This entry records a search among 15 crystals that contain cadmium for one with an effective hole mass of 0.251 mₑ, within 0.030 mₑ. Candidates are calculated one after another with r2SCAN+D3(BJ), using GPAW 26.7.0.

Each candidate's minimum direct gap is already known from earlier work and is given in the table below.

| candidate | minimum direct gap (eV) |
|---|---|
| CdSe4S (Pmn2_1) | 0.903 |
| K2CdBr2F2 (P4/mmm) | 4.089 |
| Zn2CdS3 (P3m1) | 2.011 |
| BeCd2Se3 (P3m1) | 1.486 |
| AlCdS2Cl (P2/m) | 2.150 |
| CdH2O2 (P-3m1) | 2.651 |
| K2CdI2F2 (P4/mmm) | 3.264 |
| ZnCdBr2Cl2 (Cm) | 3.980 |
| Cd2SO4 (P2/c) | 2.914 |
| K2CdH2Br2 (P4/mmm) | 3.327 |
| CdTe (wurtzite) | 1.284 |
| CdSe (wurtzite) | 1.125 |
| CdHgSeS (P3m1) | 0.326 |
| CdI2 (P6_3mc) | 2.816 |
| ZnCdSn2O4 (Imm2) | 1.136 |

For crystals that contain cadmium, previous results suggest that the effective hole mass is mostly larger when the minimum direct gap is larger, and the candidates are chosen with this in mind.

Starting with BeCd2Se3, the result is 0.319 mₑ. This is too high, so a crystal with a smaller minimum direct gap is tried next: CdTe, whose minimum direct gap is 1.284 eV. It gives 0.249 mₑ. That matches the target of 0.251 mₑ, and the search stops after two runs.